Here it is shown how one of 17 crystals that contain palladium can be found with a bulk modulus within 6 GPa of 141 GPa. Each calculation is made with SevenNet-l3i5 in SevenNet and covers a single candidate.

From earlier calculations, the formation energy is already available for every candidate. These values are shown below.

```
candidate            formation energy (eV/atom)
Ta6AuPd (Pm-3)                          −0.0666
CaPd2AsP (P4mm)                         −0.7907
VFeNi3Pd3 (P-4m2)                       −0.0975
Co2Ni2Cu3Pd (Pmm2)                       0.0153
Ni3Pd (P2_1/m)                           0.0231
PdIrRe6 (P-6m2)                         −0.1463
CaZrPd2Sn2 (R3m)                        −0.7684
PdPtGe2 (Pmn2_1)                        −0.4842
FeCoNiPd (Pmmm)                          0.0020
In2Pd3PCl (R3m)                         −0.4913
Fe5CuPd2N2 (I4/mmm)                     −0.1431
Pd4Pt2Si2Ge (Amm2)                      −0.6162
FePdSi4 (R-3m)                          −0.4066
Fe2Ni2Pd3Pt (Pmm2)                      −0.0999
Zr3Al3Ag2Pd (P-62m)                     −0.4766
Fe2Pd3Pt3 (Fmm2)                        −0.1084
Ni3PdSi2Ge2 (Pm)                        −0.4273
```

Earlier results for crystals that contain palladium show that those with a higher formation energy mostly have a higher bulk modulus. This is used to guide the choice of the next candidate.

1. A value of 116 GPa is obtained for Zr3Al3Ag2Pd, the first candidate.
2. This result is too low, so a crystal with a higher formation energy is chosen next: FePdSi4, whose formation energy is −0.4066 eV/atom. It gives 138 GPa.

This crystal is therefore the one that was looked for, and the search is complete.